The net spin moment per atom of crystals of space group P6_3/mmc: a screening for a target value

The search covers 14 crystals of space group P6_3/mmc. The target is a net spin moment per atom of 0.731 μB with a tolerance of 0.030 μB, and each candidate is calculated singly with PBE+U in VASP 6.6.1. The starting point is the volume per atom of each candidate, taken from earlier calculations. The table lists them.

```
candidate	volume per atom (Å³)
Rb3Fe2F9	17.5
K3Mn2FeF9	15.8
K3FeSi2O7	14.2
EuCd4Ni4	19.1
Sr3VRu2O9	12.5
InFeCo2O5	12.4
Cs2KNi3F9	15.3
Ba3NiRe2O9	13.9
EuIn4Pt4	21.4
Na4GdSn6	28.9
Na3GdIn6Au2	26.2
Ba3Mn2MoO9	13.9
K3NiSi2O7	14.7
Cs3MnCo2F9	16.9
```

Earlier results for crystals of space group P6_3/mmc show that a larger volume per atom mostly goes with a larger net spin moment per atom. This trend guides the choice of candidates.

For the first candidate, EuCd4Ni4, the net spin moment per atom is 0.779 μB. This result is too high. A crystal with a smaller volume per atom is taken next. This is Cs3MnCo2F9, with a volume per atom of 16.9 Å³, and it gives 0.000 μB. A linear estimate based on the two most recent results suggests a volume per atom of about 19.0 Å³. The nearest remaining crystal is Rb3Fe2F9, whose volume per atom is 17.5 Å³. It gives 0.714 μB. This is the crystal that was looked for. No further candidate needs to be examined.